# Which of the crystals of space group C2/m had the wanted minimum direct gap

We looked among 12 crystals of space group C2/m for one whose minimum direct gap came to 1.28 eV, within 0.10 eV, calculating one candidate after another with r2SCAN in GPAW 26.7.0. The atomic positions and cells came from an earlier relaxation with PBEsol.

Before the search, the mean atomic mass was on hand for all candidates:

```json
[
  {"candidate": "LiGaSiO4", "mean atomic mass (u)": 24},
  {"candidate": "Al2O3", "mean atomic mass (u)": 20},
  {"candidate": "AlGaO3", "mean atomic mass (u)": 29},
  {"candidate": "In2Ge2O7", "mean atomic mass (u)": 44},
  {"candidate": "ScAlCu2O4", "mean atomic mass (u)": 33},
  {"candidate": "Cd2Pb3Te5", "mean atomic mass (u)": 148},
  {"candidate": "ScInN2", "mean atomic mass (u)": 47},
  {"candidate": "ScInCu2O4", "mean atomic mass (u)": 44},
  {"candidate": "AlInO3", "mean atomic mass (u)": 38},
  {"candidate": "GaIn2Cu3O6", "mean atomic mass (u)": 49},
  {"candidate": "Ga2O3", "mean atomic mass (u)": 37},
  {"candidate": "ScGaCu2O4", "mean atomic mass (u)": 38}
]
```

The choice of candidates drew on a pattern seen earlier in crystals of space group C2/m: where the mean atomic mass was higher, the minimum direct gap was mostly smaller.

The calculation for AlGaO3, the first candidate, gave 4.33 eV.

Too high, and the search moved to a higher mean atomic mass, choosing GaIn2Cu3O6 (49 u), which gave 1.44 eV.

Since the value was above the target, Cd2Pb3Te5 was tried next, with a higher mean atomic mass of 148 u. The result was 0.93 eV.

That was where the search stopped. Both the earlier results and the guiding rule pointed to a mean atomic mass between 49 u and 148 u, but none of the remaining candidates sat in that window. GaIn2Cu3O6 had come closest, at 1.44 eV.